The task is to locate the pressure for which the lattice parameter b of AlB5N6 (Amm2) equals 2.576 Å, with a tolerance of 0.001 Å. All runs use PBE+D3(BJ) in VASP. Calculations are available only at 0, 1.5, 3 and 4.5 GPa, so the question can be answered only for these settings.

For the first run, at 0 GPa, the value obtained is 2.589 Å. Given that pressure usually shortens the lattice parameters, and that the present value is too high, the setting 1.5 GPa follows. Its result is 2.584 Å. The last two runs, joined by a straight line, point to roughly 3.9 GPa. Since 4.5 GPa is the nearest setting available, it is calculated next and gives 2.576 Å. In total three runs were needed, as this result falls within the tolerance.

All calculations made in the course of the search appear in the following table, in chronological order.

```
pressure (GPa)  b (Å)
0               2.589
1.5             2.584
4.5             2.576
```